Finding the biaxial strain in the (001) plane that gives GaInP2 (P-4m2) a target Poisson's ratio

The goal is a Poisson's ratio of 0.2791, within 0.0020, for GaInP2 (P-4m2), and the setting we vary is the biaxial strain in the (001) plane. All runs use PBEsol in Quantum ESPRESSO. The settings open to us are -2, -1, 0, +1 and +2 %, and no runs are possible in between.

Starting from 0 %, the result is 0.2721. Since the value is too low and one point alone gives no direction, we try -1 % next, which yields 0.2795. This lies within the tolerance of the target, so the search ends here, after two runs.